At what strain along [010] under uniaxial stress does the maximum zone-centre phonon frequency without LO shift of Al3As2P (Cmc2_1) come to 426.20 cm⁻¹ within 0.90 cm⁻¹? I determined this with PBEsol calculations in the unnamed plane-wave code. The available runs cover -1.5, 0, +1.5 and +3 % and nothing in between.

The first run, at +1.5 %, gives 414.00 cm⁻¹.

The result lies below the target. I do not yet know which way to go, so I try -1.5 %, which gives 425.77 cm⁻¹. This lies close enough to the target of 426.20 cm⁻¹, and I stopped after two runs.